The aim is the strain along [001] under uniaxial stress at which Bi3Sb (Pm) has a density of 9.231 g/cm³ (tolerance 0.007 g/cm³). Runs were done with LDA in SIESTA 5.4.2. Only 0, +0.75, +1.5 and +2.25 % can be run, and nothing in between.

The initial calculation at +0.75 % gives 9.322 g/cm³.
The value so far is too high. Since stretching a crystal usually lowers its density, the next setting to try is +2.25 %, which gives 9.235 g/cm³.
This meets the target within the tolerance. Total: two runs.